## Searching crystals of space group F-43m for a chosen refractive index

Our goal is a refractive index of 1.50, within 0.01, among 9 crystals of space group F-43m. We compute the refractive index of one candidate after another with PBEsol in the unnamed code. The table lists the minimum direct gap of every candidate, taken from earlier calculations.

| candidate | minimum direct gap (eV) |
|---|---|
| Zn4SiSnO8 | 1.4 |
| HfTiO4 | 4.1 |
| Mg4HfSiO8 | 4.3 |
| HfSnO4 | 3.8 |
| HfSiO4 | 4.9 |
| TiSiO4 | 4.4 |
| HfGeO4 | 4.6 |
| Mg4TiSiO8 | 4.7 |
| Mg4SiSnO8 | 3.2 |

For crystals of space group F-43m, earlier results link a larger minimum direct gap to a lower refractive index in most cases. We let this steer the search.

For Zn4SiSnO8, our first candidate, the refractive index is 2.15. The value is too high. Next comes Mg4TiSiO8, whose minimum direct gap of 4.7 eV is larger, and it gives 1.87. We need a lower value, so we choose HfSiO4, with a larger minimum direct gap of 4.9 eV. Its result is 1.50. This crystal meets the requirement, and we end the search.